Searching among crystals that contain titanium for a given formation energy

In this exercise we look among 16 crystals that contain titanium for one with a formation energy of −3.2011 eV/atom, within 0.1000 eV/atom. The formation energy is calculated for one candidate at a time with optB88-vdW in SIESTA 5.4.2. Before starting, we gather the mean nearest-neighbour distance of each candidate from earlier calculations in the following table.

```
candidate	structure	mean nearest-neighbour distance (Å)
Sr2TiNbO6	P4/mmm	2.16
TiZnNi2	Pmmm	2.54
Ti3NbSi2C2	Pmm2	2.29
TiSnAs2S2	Imm2	2.56
TiIrSi	P-62m	2.52
TiSe2	R-3m	2.59
TiSnSe4	Pmn2_1	2.63
HfTiSiGe	P2_1/m	2.58
Ti2SnPb3O9	P4/mmm	2.15
TiZn2GeO6	R3	1.92
Hf2TiGeO8	P2	1.95
ZrTi2TaSi4	Cmmm	2.64
KLaHfTiO6	Pm	2.12
HfTi3O8	I-42m	1.91
ZrTiN2	P4/mmm	2.22
Ba2TiSnO6	P4mm	2.15
```

Among crystals that contain titanium, earlier results show that the formation energy is mostly higher when the mean nearest-neighbour distance is larger, which gives us a sensible order in which to test the candidates. We start with TiZnNi2, whose formation energy comes out as −0.4237 eV/atom. The result lies above the target. Following the rule of thumb, we pick a crystal whose mean nearest-neighbour distance is smaller, namely Hf2TiGeO8 (1.95 Å), and obtain −3.1380 eV/atom. This is the crystal we wanted, found after two runs.